Which strain along [1-100] under uniaxial stress gives MgCdSeS (P3m1) a volume per atom of 26.32 Å³? The tolerance is 0.01 Å³. Runs with PBE in GPAW settle this. Runs are available only at the following settings: 0, +0.5, +1 and +1.5 %.

At 0 % the result is 26.28 Å³. It is known that stretching a crystal usually gives it more volume. The value reached so far is too low. The next run therefore uses +0.5 %. Its result is 26.32 Å³. The tolerance is met. The search is complete after two runs.